The aim is to identify, among 10 crystals that contain titanium, a crystal with a density of 2.0 g/cm³ within 0.1 g/cm³, calculating the density of one candidate after another with PBE in VASP 6.6.1. The mean atomic mass of every candidate is already known and is listed below.

```
candidate          mean atomic mass (u)
Ti2NbB3 (P-3m1)                    36.8
TiB4 (P-6m2)                       18.2
TiH4 (P1)                          10.4
TiMoSe4 (P-3m1)                    76.6
TiTl2Te3 (P-3m1)                  139.9
TiTa2Si3 (P4/mmm)                  82.3
TiH4 (P6/mmm)                      10.4
Ti4C3 (C2/m)                       32.5
TiBH (P6/mmm)                      19.9
TiO2 (Pbcn)                        26.6
```

The choice is guided by earlier results for crystals that contain titanium, in which the mean atomic mass and the density mostly rise together.

The crystal TiO2 comes first, and its density turns out to be 4.2 g/cm³. The value is too high, which points to a lower mean atomic mass. The next choice, TiH4 (P1) at 10.4 u, yields 2.0 g/cm³. This result lies within the tolerance, and the crystal is the one sought.